The aim was a density of 6.522 g/cm³ for Ni4Si3Ge (Pm), within 0.008 g/cm³, by varying the biaxial strain in the (001) plane. Calculations used PET-OMat-S in UPET. Only -2.25, -1.5, -0.75 and 0 % are available as settings for the runs.

We started at -0.75 %. This gives 6.547 g/cm³.
The current result is too high. Because stretching a crystal usually lowers its density, the search moved to 0 %, which gave 6.505 g/cm³.
-0.75 % and 0 % are adjacent settings, and the target of 6.522 g/cm³ falls between their results. Neither result lies within the tolerance. The search therefore ends without a match. The nearest result is 6.505 g/cm³, from 0 %. By linear interpolation, the target would be reached near -0.30 %.